## Selecting elemental crystals by bulk modulus

Among 8 elemental crystals, the one sought has a bulk modulus of 101.8 GPa, allowing 1.0 GPa. Its bulk modulus is obtained candidate by candidate with PBEsol+D3(BJ) in GPAW. The table lists the volume per atom for each candidate, known from earlier calculations.

```
candidate  structure  volume per atom (Å³)
Se             Pm-3m                 20.90
Sn             Pm-3m                 26.68
Bi             Pm-3m                 32.05
S              Pm-3m                 15.91
Al          P6_3/mmc                 15.67
Al               fcc                 15.62
Mg               fcc                 21.46
Sb             Pm-3m                 27.29
```

Earlier results for elemental crystals show that those with a larger volume per atom mostly have a lower bulk modulus. This guides the choice among the candidates.

Starting with Se gives 89.4 GPa. With the result too low, S is chosen for its smaller volume per atom of 15.91 Å³. It returns 102.5 GPa. With this result, the crystal sought has been found, and the search stops after two runs.